Task: among 13 crystals of space group P3m1 that contain sulfur, identify one whose band gap is 1.34 eV to within 0.05 eV. The band gap is obtained with PBEsol calculations in GPAW, one crystal at a time. For reference, earlier calculations provide the formation energy of every candidate:

| candidate | formation energy (eV/atom) |
|---|---|
| Zn2HgS3 | -0.5940 |
| Mg2Zn3HgS6 | -0.9006 |
| Cd6TeSe4S | -0.5317 |
| Zn3HgTe3S | -0.3622 |
| Cd5HgS6 | -0.5707 |
| MnBiSeS | -0.2869 |
| Ba3AsPS8 | -1.2104 |
| BeHgS2 | -0.5215 |
| AuSbS2 | 0.0625 |
| LuCuS2 | -1.3971 |
| Zn2BeSeS2 | -0.7992 |
| Zn4Cd4Te5S3 | -0.4366 |
| Zn4Pb4Te5S3 | -0.3066 |

Earlier results for crystals of space group P3m1 that contain sulfur show that those with a higher formation energy mostly have a smaller band gap. This guides the choice. The first candidate is Zn2BeSeS2. Its band gap comes out at 1.95 eV. Above target, so the next candidate has a higher formation energy. This is Zn3HgTe3S, at -0.3622 eV/atom, giving 0.00 eV. A linear estimate from the last two results gives a formation energy of roughly -0.6625 eV/atom. The closest remaining candidate is Zn2HgS3, at -0.5940 eV/atom, which gives 0.37 eV. Conclusion: the search, which took three runs, did not turn up a suitable crystal. By the guiding rule and the values obtained, the formation energy ought to lie between -0.7992 eV/atom and -0.5940 eV/atom. No untried candidate is in that range. The result nearest to it came from Zn2BeSeS2, at 1.95 eV.